In search of the right uniaxial strain along x: the volume per atom of Ir (fcc)

Calculations with PBE, performed in the unnamed plane-wave code, are used to locate the uniaxial strain along x at which Ir (fcc) has a volume per atom of 13.92 Å³, within 0.08 Å³. Within this study, a crystal can be computed at -4.46, -2.89, 0 and +5.96 % only.

At -2.89 %, the starting point, the calculation returns 14.09 Å³.

It is well established that stretching a crystal usually gives it more volume. As the current result was too high, the setting -4.46 % was the sensible next choice, and it returned 13.86 Å³.

That is close enough to the target of 13.92 Å³, so the search stops after two runs.